The question here is at which pressure the band gap of SrCaSn2O6 (Fm-3m) reaches 2.243 eV, within 0.030 eV, and we answer it with optB86b-vdW calculations in VASP. The crystal structures were relaxed beforehand with PBEsol, and these calculations start from those structures. What we have to work with is a fixed set of settings, namely 0, 2.5, 5 and 7.5 GPa.

We start at 0 GPa, which gives 1.664 eV. An extreme setting was tried first, and its value is too low. The search therefore moves to the remaining side, starting with 2.5 GPa, which yields 1.865 eV.

Following a straight line through the last two results lands us near 7.2 GPa. Running at the closest setting, 7.5 GPa, we get 2.242 eV. This lands close enough to 2.243 eV, so we are done after three runs.

Putting it all in one place, the table shows the runs from above in the same order as they were carried out.

| pressure (GPa) | band gap (eV) |
|---|---|
| 0 | 1.664 |
| 2.5 | 1.865 |
| 7.5 | 2.242 |